## Na3Ag2F5 (Immm): adjusting the share of Na replaced by Li to set the density

The task is to find the share of Na replaced by Li that gives Na3Ag2F5 (Immm) a density of 4.32 g/cm³ within 0.01 g/cm³. Each run is a vdW-DF calculation in SIESTA. Runs are restricted to the following settings: 0, 33.3, 66.7 and 100 %.

The first run, at 66.7 %, gives 4.26 g/cm³. That is too low, and one run does not show which way to go, so the second run is at 33.3 %. It gives 4.24 g/cm³. Since the result moved the wrong way, the search turns around to 100 %. The value there is 4.32 g/cm³. That result is within the tolerance of the target, which ends the search.